The goal is to find, among 16 magnesium-doped crystals that contain oxygen, a crystal with a change in volume per atom of −4.0 %. A deviation of 0.2 % is accepted. The change in volume per atom of each candidate is computed separately with r2SCAN in the unnamed code.

The distance to the site's neighbours of each candidate is known from earlier calculations. The values are listed below.

\begin{tabular}{lrrr}
\hline
candidate & crystal structure & defect & mean distance to neighbours (Å) \\
\hline
InGaZnO4 & R3m & Mg-doped, cell of 49 atoms & 1.9939 \\
Li6BrClO2 & P4/mmm & Mg-doped, cell of 30 atoms & 1.9645 \\
LiO & P6\_3/mmc & Mg-doped, cell of 32 atoms & 2.0028 \\
ZnCdO2 & P-4m2 & Mg-doped, cell of 32 atoms & 1.9792 \\
KNaLi6Pb2O8 & P1 & Mg-doped, cell of 36 atoms & 1.9481 \\
LiGeBO4 & I-4 & Mg-doped, −1.2\% biaxial strain in the (001) plane, cell of 56 atoms & 1.9760 \\
ScB3O6 & C2 & Mg-doped, cell of 40 atoms & 2.1957 \\
LiCr3O8 & Pnnm & Mg-doped, cell of 48 atoms & 2.0762 \\
YTaO4 & C2/c & Mg-doped, cell of 24 atoms & 2.3556 \\
Na3AgO2 & Ibam & Mg-doped, cell of 24 atoms & 2.0749 \\
Ba2CuO2F & R-3m & Mg-doped, cell of 42 atoms & 1.8785 \\
SiO2 & rutile & Mg-doped, cell of 48 atoms & 1.9381 \\
LuAlGa2O6 & R3 & Mg-doped, cell of 40 atoms & 2.0595 \\
CaWO4 & I4\_1/a & Mg-doped, cell of 24 atoms & 2.3410 \\
TiO2 & I4\_1/amd & Mg-doped, cell of 30 atoms & 2.0529 \\
Zn2In2CdO6 & R3m & Mg-doped, cell of 44 atoms & 2.0489 \\
\hline
\end{tabular}

Among magnesium-doped crystals that contain oxygen, a larger distance to the site's neighbours mostly goes with a smaller change in volume per atom. The search uses this rule to choose the next candidate. We start with Mg-doped Li6BrClO2. The calculation gives 4.8 %. Too high, so we move to a larger distance to the site's neighbours. The candidate is Mg-doped CaWO4, at 2.3410 Å. The calculation yields −4.1 %. This crystal meets the requirement. The search ends after two runs.